The aim was to find the biaxial strain in the (001) plane at which the minimum direct gap of Sn4Se3S5 (Cm) reached 0.428 eV, within 0.004 eV. This was done with PBEsol calculations in Quantum ESPRESSO. The calculations were restricted to the settings -3, -2, -1 and 0 %, and no other values were accessible.

Starting at -3 %, the first result was 0.358 eV. At the outermost setting the value was too low. This left the settings on one side only, and of these -2 % was taken next. It gave 0.402 eV. A straight line through the last two runs reached the target at about -1.4 %. The nearest available setting was -1 %, which gave 0.428 eV. This met the target within the tolerance, which concluded the search.